The aim is to find the share of Te replaced by S that brings the band gap of Ga2TeSe (single layer) to 1.75 eV, within 0.03 eV. We answer this with LDA in VASP 6.6.1. The crystal structures come from a prior relaxation with PBE. The available settings are limited to 0, 33.3, 66.7 and 100 %.

We start at 0 % and obtain 1.08 eV. Because the first run already sits at the end of the available range and its result is too low, the search continues on the one remaining side with 33.3 %, which yields 1.54 eV. Since the previous step falls short, we proceed in the same direction to 66.7 %, which yields 1.77 eV. This value is within the tolerance, which ends the search.